At which biaxial strain in the (010) plane does the volume per atom of NiPtSiGe (Pm) reach 14.633 Å³, within 0.020 Å³? Calculations with PET-OMat-S in UPET 0.3.1 answer this. Sampling is restricted to -2, -1, 0, +1 and +2 %, with nothing in between.

A first calculation at 0 % returns 14.550 Å³. It is known that stretching a crystal usually gives it more volume. With the current value too low, that points to +2 %, and the run there gives 14.726 Å³. By a linear estimate, the target lies at about +0.9 %. Running at the nearest setting, +1 %, yields 14.645 Å³. This falls within the tolerance, so the search for 14.633 Å³ ends with three runs.